The task is to find the shear strain between [110] and [001] that gives SiC (zinc blende) a band gap of 2.25 eV, to within 0.01 eV. The runs use DD-PBE0 in VASP. A relaxation with r2SCAN preceded these calculations and fixed the structures. Calculations are available only at the following settings: 0, +0.75, +1.5 and +2.25 %.

The first run, at 0 %, gives 2.33 eV. Starting at an extreme setting gave a value above the target. The remaining candidates therefore all lie on one side, and +0.75 % is tried next. The result is 2.29 eV. The linear estimate from the last two runs is about +1.50 %. We take +1.5 %, the nearest setting available, and obtain 2.25 eV. The result is close enough to the target of 2.25 eV, and the search stops here.